This search goes through 14 crystals that contain hafnium, one at a time, until one shows a formation energy of −1.0936 eV/atom within 0.1000 eV/atom. Method: SevenNet-l3i5+D3(BJ) in SevenNet. The mean atomic mass is already known for every candidate and is listed below.

```
candidate,structure,mean atomic mass (u)
ZrHfCl4F4,P2,48.8
Hf3PtS8,P2/m,82.3
NaHfNbPbO6,F-43m,59.8
ZrHfSn2Se2S6,P3m1,71.5
SrHfO3,cubic perovskite,62.8
Mg2ZrHfO6,P4/mmm,41.4
Hf2N2O,I4/mmm,80.2
ZrHf2TiSe8,I-42m,94.0
HfO2,Pbca,70.2
HfTiO4,P2/c,48.4
ZrHfS4,Pmmn,66.3
ZrHfGe2O8,I-4m2,45.2
HfTiO4,P2_1,48.4
Ca4Hf3SnO12,P-1,50.3
```

Among crystals that contain hafnium, a higher mean atomic mass has mostly gone with a higher formation energy in earlier results, so that guides which candidate to try.

1. Starting with SrHfO3: −3.4567 eV/atom.
2. That is below the target, so the next candidate should have a higher mean atomic mass: ZrHf2TiSe8, whose mean atomic mass is 94.0 u. It gives −1.0435 eV/atom.

Found after two runs: this crystal is within the tolerance of the target value.